## Matching a desired maximum zone-centre phonon frequency without LO shift within a set of crystals of space group Pmm2

Which of 10 crystals of space group Pmm2 has a maximum zone-centre phonon frequency without LO shift of 190 cm⁻¹, within 20 cm⁻¹? To find out, we calculate the maximum zone-centre phonon frequency without LO shift of one candidate after another with LDA in SIESTA.

Previous calculations have established the mean nearest-neighbour distance of each candidate. These values are collected here.

\begin{tabular}{lr}
\hline
candidate & mean nearest-neighbour distance (Å) \\
\hline
MgCdTeSe & 2.65 \\
TiMoN2 & 2.12 \\
ZrTiI2N2 & 2.31 \\
MgHgTeSe & 2.65 \\
MgMnTeSe & 2.57 \\
CdHgTeSe & 2.69 \\
Ti2IBrN2 & 2.21 \\
InAg3 & 2.85 \\
AlGaSbP & 2.45 \\
MgZnTeSe & 2.55 \\
\hline
\end{tabular}

Earlier results for crystals of space group Pmm2 show that those with a larger mean nearest-neighbour distance mostly have a lower maximum zone-centre phonon frequency without LO shift. This guides the choice of the next candidate.

1. We start with MgMnTeSe, which gives 277 cm⁻¹.
2. Since the value is too high, the next candidate is MgCdTeSe, with a larger mean nearest-neighbour distance of 2.65 Å. Its result is 278 cm⁻¹.
3. The result for MgCdTeSe moved away from the target, against the rule of thumb. The mean nearest-neighbour distance is evidently not all that counts, and the search continues. To bring the value down, we go to a larger mean nearest-neighbour distance. The candidate CdHgTeSe, at 2.69 Å, gives 187 cm⁻¹.

It matches the target of 190 cm⁻¹ within the tolerance, and the search stops after three runs.